Using Stillinger-Weber in LAMMPS, we looked for the pressure at which the mean nearest-neighbour distance of ZnCdSeS (P3m1) comes to 2.401 Å, allowing a deviation of 0.003 Å. The available runs are restricted to 0, 2, 4 and 6 GPa, and intermediate settings were not computed.

The first run, at 2 GPa, gives 2.443 Å. So far the result is too high. Because pressure usually brings the atoms closer together, the search continued with 4 GPa and obtained 2.422 Å. By a linear estimate from the last two results the target lies near 6.0 GPa, so the next run was at 6 GPa, the closest available, giving 2.403 Å. This lies within the tolerance around the target of 2.401 Å, so the search ends after three runs.

For reference, the runs just described are summarised below in the order in which they were performed.

```json
[
  {"pressure (GPa)": 2, "mean nearest-neighbour distance (Å)": 2.443},
  {"pressure (GPa)": 4, "mean nearest-neighbour distance (Å)": 2.422},
  {"pressure (GPa)": 6, "mean nearest-neighbour distance (Å)": 2.403}
]
```